This search looks among 10 crystals that contain aluminium for one whose bulk modulus equals 166 GPa, within 6 GPa. Candidates are calculated one after the other with PBEsol in Quantum ESPRESSO 7.5. For each candidate, the formation energy is already known from previous calculations and is listed below.

| candidate | formation energy (eV/atom) |
|---|---|
| AlGa2PN2 (I-4m2) | -0.637 |
| Al2Co (antifluorite) | -0.259 |
| AlIn4P5 (I-4m2) | -0.273 |
| Al4Rh3Ir (Im-3m) | -1.050 |
| Al2AsP (I-42d) | -0.506 |
| AlGaIn2O6 (P-6m2) | -2.085 |
| ScAlN2 (P-4m2) | -1.504 |
| AlGaB2N4 (Amm2) | -0.879 |
| Al3Ag (I4/mmm) | 0.008 |
| ScAlN2 (R3m) | -1.498 |

In earlier results for crystals that contain aluminium, the bulk modulus mostly falls as the formation energy rises, so that a higher formation energy goes with a lower bulk modulus. The candidates are chosen accordingly. Starting with AlGaIn2O6, the calculated bulk modulus is 192 GPa. Because the value is too high, the search turns to ScAlN2 (P-4m2), which has a higher formation energy (-1.504 eV/atom). The calculation gives 169 GPa. With this result inside the tolerance, the crystal is identified, and the workflow stops after two runs.